The search is for one of 14 crystals that contain strontium with a volume per atom of 12.599 Å³, give or take 0.200 Å³. Each candidate is calculated in turn with RPBE in VASP.

The mean atomic mass of every candidate is already known:

| candidate | mean atomic mass (u) |
|---|---|
| SrCaTi2O6 (Fm-3m) | 31.9 |
| Sr2CuWO6 (Fm-3m) | 51.9 |
| BaSrHf2O6 (Pmm2) | 67.8 |
| BaSrZr2O6 (Pmm2) | 50.3 |
| BaSrZr2O6 (Fm-3m) | 50.3 |
| BaSrZrHfO6 (F-43m) | 59.1 |
| BaSrHf2O6 (Fm-3m) | 67.8 |
| BaSrTi2O6 (Fm-3m) | 41.7 |
| BaSrHf2O6 (P4/mmm) | 67.8 |
| SrHfO3 (P4/mbm) | 62.8 |
| SrNi2As2 (I4/mmm) | 71.0 |
| Sr2ZrO4 (I4/mmm) | 47.2 |
| BaSrHf2O6 (Cmmm) | 67.8 |
| Sr2HfSnO6 (P4/m) | 56.8 |

Previous results give us a rule of thumb for crystals that contain strontium. When their mean atomic mass is higher, their volume per atom is mostly larger too, and this guides the choice.

First up is BaSrZr2O6 (Pmm2), and its volume per atom is 15.232 Å³. The result is above the target, so we turn to a crystal with a lower mean atomic mass, namely SrCaTi2O6 (31.9 u), which gives 12.330 Å³. Since the value falls short, we look for a higher mean atomic mass and choose BaSrTi2O6, with 41.7 u. Its result is 13.001 Å³. The trail ends here without a match. The pattern in the data points to a mean atomic mass somewhere between 31.9 u and 41.7 u, but no candidate that is still untested lies in that range. Of the crystals we did try, SrCaTi2O6 came nearest, with 12.330 Å³.